Calculations with PET-MAD-S 1.6 in UPET are used to find the thickness of a film with (11-20) faces that brings the mean nearest-neighbour distance of GaAgO2 (R-3m) to 1.9152 Å, within 0.0020 Å. Calculations are available only at the following settings: 4.5, 6, 7.5 and 9 Å.

Starting at 7.5 Å, the value comes out as 1.9490 Å.

Since the value is too high and its trend unknown, a second run is made at 6 Å. It yields 1.9283 Å.

The last step went the right way but not far enough, so the next run is at 4.5 Å. It gives 1.9151 Å.

This is within the tolerance, which ends the search after three runs.